# Adjustment of biaxial strain in the (0001) plane to reach a specified density for TaN (WC type)

For TaN (WC type), the biaxial strain in the (0001) plane yielding a density of 14.6 g/cm³ to within 0.1 g/cm³ is sought. PBE calculations with CP2K are used for this purpose. No settings other than -1.5, 0, +1.5 and +3 % were available for the calculations.

An initial run at 0 % yields 15.0 g/cm³. The value obtained so far was too high. Since stretching a crystal usually lowers its density, the search was moved to +1.5 %, where 14.6 g/cm³ was obtained. The target of 14.6 g/cm³ is thus met within the tolerance, and no further runs were required.